This search goes through 12 crystals of space group I4/mmm that contain germanium to find one with a phonon-limited resistivity at 300 K of 16.9 μΩ cm, within 0.9 μΩ cm. The phonon-limited resistivity at 300 K is calculated with PBEsol in the unnamed plane-wave code, one candidate at a time.

Here is the Drude plasma energy of every candidate, taken from earlier calculations:

| candidate | Drude plasma energy (eV) |
|---|---|
| CaAg2Ge2 | 5.49 |
| SrAg2Ge2 | 5.49 |
| CaCo2Ge2 | 3.76 |
| SrPd2Ge2 | 5.42 |
| SrNi2Ge2 | 5.12 |
| SrCu2Ge2 | 5.87 |
| LaRu2Ge2 | 4.13 |
| WGe2 | 3.38 |
| Cu3Ge | 7.02 |
| LaRh2Ge2 | 3.98 |
| LaAu2Ge2 | 4.86 |
| Pt2Ge | 7.02 |

Since earlier results for crystals of space group I4/mmm that contain germanium show that a higher Drude plasma energy mostly comes with a lower phonon-limited resistivity at 300 K, the Drude plasma energy gives us a hint about where to look.

First on the list is Pt2Ge, which gives a phonon-limited resistivity at 300 K of 6.0 μΩ cm. This is too low, so a crystal with a lower Drude plasma energy is taken next: SrCu2Ge2, with 5.87 eV. It gives 10.9 μΩ cm. From the last two results, a linear estimate points to a Drude plasma energy of roughly 4.46 eV. We try LaRu2Ge2, whose Drude plasma energy of 4.13 eV is nearest, and obtain 17.5 μΩ cm. This crystal matches the target, which ends the search after three runs.